At which strain along [0001] under uniaxial stress does the volume per atom of Al3Ni2 (P-3m1) reach 13.782 Å³, within 0.009 Å³? Calculations with SevenNet-l3i5 in SevenNet 0.13.0 answer this. Only the settings -0.8, 0, +0.8 and +1.6 % are available for calculation.

The first run, at -0.8 %, gives 13.762 Å³. The value so far is too low. Since stretching a crystal usually gives it more volume, the next run moves to 0 %, which gives 13.807 Å³. The target of 13.782 Å³ falls in the gap between neighbouring settings -0.8 % and 0 %, and both results miss it by more than the tolerance. The search therefore settles on the nearer one, -0.8 %, with 13.762 Å³, and notes that a straight line between the two results meets the target at about -0.44 %.